In this example we had 13 crystals that contain indium and wanted to find one with an effective electron mass of 0.20 mₑ, within 0.01 mₑ. We calculated the effective electron mass with LDA in VASP, one candidate at a time. We began by looking up the band gap of each candidate, which earlier calculations had already provided. These values are collected here.

| candidate | band gap (eV) |
|---|---|
| ScGa2InO6 (P-6m2) | 1.92 |
| AlGaInN3 (P2_1) | 1.86 |
| Y3Ga2In3N8 (Cm) | 1.07 |
| ScGaInN3 (C2/m) | 1.45 |
| ScInO3 (R-3) | 3.40 |
| In2TeN (Ama2) | 0.34 |
| ScIn3O6 (R3) | 2.27 |
| AlGaInAs3 (Cm) | 0.58 |
| Ga3InSe3S (P3m1) | 0.77 |
| Y2Sc4AlInN8 (Fmmm) | 0.45 |
| GaInCdO4 (R3m) | 0.75 |
| YInAg2Se4 (I-4) | 0.94 |
| Li2InCl5 (I4/m) | 2.55 |

Among crystals that contain indium, a larger band gap had mostly gone together with a larger effective electron mass in earlier results. This pattern helped us decide which candidate to try.

1. We began with Ga3InSe3S and obtained an effective electron mass of 0.11 mₑ.
2. The last value was too low, so we looked for a larger band gap. With 0.94 eV, YInAg2Se4 fit, and it gave 0.18 mₑ.
3. Since the value was too low, the next candidate needed a larger band gap. We took ScGaInN3 (1.45 eV), which gave 0.20 mₑ.

We found our crystal: ScGaInN3, with 0.20 mₑ. In total we made three runs.